A minimum direct gap of 0.92 eV, within 0.08 eV, is wanted from one of 9 crystals of space group I-4 that contain hydrogen. Calculations with PBEsol in VASP test the candidates one after another.

The mean nearest-neighbour distance of every candidate is known from earlier calculations. The table lists them.

| candidate | mean nearest-neighbour distance (Å) |
|---|---|
| KLi3H8N4 | 1.34 |
| LiH2N | 1.29 |
| NaLi3H8N4 | 1.32 |
| Li3InH8N4 | 1.33 |
| KH2N | 1.47 |
| Li3AgH8N4 | 1.31 |
| YAlAg2H8 | 1.80 |
| Li3TlH8N4 | 1.34 |
| NaH2N | 1.39 |

Among crystals of space group I-4 that contain hydrogen, those with a larger mean nearest-neighbour distance mostly have a smaller minimum direct gap, according to earlier results. The search follows this.

The first candidate is LiH2N. Its minimum direct gap comes out as 3.44 eV. The result exceeds the target, so a larger mean nearest-neighbour distance is needed. YAlAg2H8 has 1.80 Å and gives 0.82 eV. Since the value is too low, the next candidate has a smaller mean nearest-neighbour distance. That is KH2N, with 1.47 Å. Its result is 1.86 eV. The search stopped after three runs without a match. The guiding rule and the results place the wanted mean nearest-neighbour distance between 1.47 Å and 1.80 Å. No untried crystal lies in this interval. The closest value, 0.82 eV, belonged to YAlAg2H8.